The question is at which volume per atom the pressure of KBr (CsCl type) reaches 1.6 GPa, within 0.2 GPa. Calculations with revPBE in VASP answer it. Calculations are available only at 29.75, 30.576, 32.229, 33.882, 34.708 and 36.361 Å³, so the answer must be chosen from these settings.

A first calculation at 29.75 Å³ yields 3.6 GPa. Because a smaller volume means a higher pressure, a value that is too high calls for a move to 33.882 Å³. That setting gives 0.8 GPa. A straight line through the last two runs reaches the target near 32.70 Å³. The nearest available setting, 32.229 Å³, gives 1.7 GPa. This agrees with the target of 1.6 GPa within the tolerance, so the search ends after three runs.